# Share of Te replaced by Se as a control on the lattice parameter b of FeTe2 (Pnnm)

To determine the share of Te replaced by Se that gives FeTe2 (Pnnm) a lattice parameter b of 6.0690 Å (within 0.0200 Å), I performed calculations with r2SCAN in the unnamed plane-wave code. Calculations are available only at the following settings: 0, 25, 50, 75 and 100 %.

I started the search at 0 %, where the value comes out as 6.2454 Å. I began at one end of the range of settings, and the result there was too high. All remaining candidates lie on the opposite side, so the second run uses 50 %. It gives 6.0160 Å.

Because 0 % and 50 % give results on opposite sides of the target, I next ran at 25 %, which lies between them, and found 6.1325 Å. Between 25 % and 50 %, which are adjacent among the available settings, the result passes through 6.0690 Å, but neither setting gives a value within the tolerance. I therefore report 50 % as the closest, with 6.0160 Å. Linear interpolation places the target at about 39 %.